**Finding the biaxial strain in the (0001) plane that gives ScInN2 (P3m1) a chosen band gap**

The task is to find the biaxial strain in the (0001) plane that brings the band gap of ScInN2 (P3m1) to 1.38 eV, within 0.01 eV. Each run is a PBEsol calculation in ABINIT 10.8.3. Only the settings -1, 0, +1 and +2 % are open to us.

The starting point is 0 %. There the value is 1.46 eV. Too high so far. We cannot yet tell which way to move. The second run, at -1 %, yields 1.47 eV.

Wrong direction. The run at +1 %, on the opposite side, yields 1.38 eV. That result is close enough to the target of 1.38 eV. The search stops here.